I look for a mean nearest-neighbour distance of 2.4500 Å, within 0.0700 Å, among 12 crystals of two elements. The calculations are done with r2SCAN+D3(BJ) in the unnamed plane-wave code, one crystal at a time. I already know the mean atomic mass of all candidates. Here it is:

```json
[
  {"candidate": "IrO2", "structure": "rutile", "mean atomic mass (u)": 74.74},
  {"candidate": "InBi", "structure": "zinc blende", "mean atomic mass (u)": 161.90},
  {"candidate": "TiO2", "structure": "I4_1/amd", "mean atomic mass (u)": 26.62},
  {"candidate": "InSb", "structure": "zinc blende", "mean atomic mass (u)": 118.29},
  {"candidate": "WS2", "structure": "P6_3/mmc", "mean atomic mass (u)": 82.65},
  {"candidate": "InAs", "structure": "zinc blende", "mean atomic mass (u)": 94.87},
  {"candidate": "HfTe2", "structure": "CdI2 type", "mean atomic mass (u)": 144.56},
  {"candidate": "CO2", "structure": "R-3c", "mean atomic mass (u)": 14.67},
  {"candidate": "AlSe", "structure": "P6_3mc", "mean atomic mass (u)": 52.98},
  {"candidate": "SiS2", "structure": "CdI2 type", "mean atomic mass (u)": 30.74},
  {"candidate": "Al2O3", "structure": "R-3c", "mean atomic mass (u)": 20.39},
  {"candidate": "H4C5", "structure": "P2_1/c", "mean atomic mass (u)": 7.12}
]
```

For crystals of two elements, I know from earlier results that the mean nearest-neighbour distance mostly rises with the mean atomic mass. Where I need a larger mean nearest-neighbour distance, I pick a candidate whose mean atomic mass is higher. My first choice is IrO2, with a result of 1.9540 Å. That is too low, so I turn to a crystal with a higher mean atomic mass: InSb, at 118.29 u. It gives 2.8239 Å. From a linear estimate based on the last two results, the target should lie near a mean atomic mass of 99.57 u. The closest remaining candidate is InAs (94.87 u). It gives 2.6326 Å. A straight line through the last two results puts the target at a mean atomic mass of about 72.52 u. Of the crystals left, WS2 comes nearest, at 82.65 u, and it gives 2.4042 Å. This is near enough to 2.4500 Å, and I take this crystal as the one sought.